**Target volume per atom of Ta3Nb3Sn2 (Pmm2) reached through the share of Nb replaced by Zr**

Calculations with PBE in CP2K 2026.2 are used to find the share of Nb replaced by Zr at which Ta3Nb3Sn2 (Pmm2) has a volume per atom of 19.0 Å³, to within 0.1 Å³. Calculations are available for 0, 33.3, 66.7 and 100 % only.

The search is started at 33.3 %, which gives 19.6 Å³.
The value exceeds the target, but the direction of change cannot be told from a single run. A further run at 0 % gives 19.0 Å³.
This is within the tolerance, and the search is ended.